The search is for a crystal among 11 crystals of space group R32 whose band gap is 2.706 eV within 0.200 eV. Calculations with PBE in ABINIT 10.8.3 are done for one candidate at a time.

From earlier calculations, formation energy is available for every candidate and is given in the table below.

| candidate | formation energy (eV/atom) |
|---|---|
| Ga3InB4O12 | -2.039 |
| Al2GaInO6 | -2.222 |
| GaInO3 | -1.592 |
| ScGaO3 | -2.598 |
| BaAl2B2O7 | -2.829 |
| BaSc2B2O7 | -2.970 |
| YGa3B4O12 | -2.340 |
| LiVC2O6 | -1.659 |
| K2Si3C | 0.454 |
| ScInO3 | -2.476 |
| ScAlO3 | -3.176 |

For crystals of space group R32, earlier results show that a higher formation energy mostly goes with a smaller band gap. This was used to guide the choice.

BaAl2B2O7 was calculated first and gives 4.699 eV. As the result is above the target, LiVC2O6 was chosen next for its higher formation energy (-1.659 eV/atom). This gives 0.000 eV. A straight line through the last two results puts the target at a formation energy of about -2.333 eV/atom. Of the remaining candidates, YGa3B4O12 comes nearest (-2.340 eV/atom), and it gives 4.485 eV. Taking the last two results as a straight line, the target corresponds to a formation energy of roughly -2.070 eV/atom. Ga3InB4O12 (-2.039 eV/atom) is the nearest remaining candidate, and 2.360 eV is obtained for it. The linear estimate based on the last two points gives a formation energy of about -2.088 eV/atom. Among the candidates not yet calculated, Al2GaInO6 is closest at -2.222 eV/atom. It gives 2.757 eV. This crystal is thus the one that was sought, found after five runs.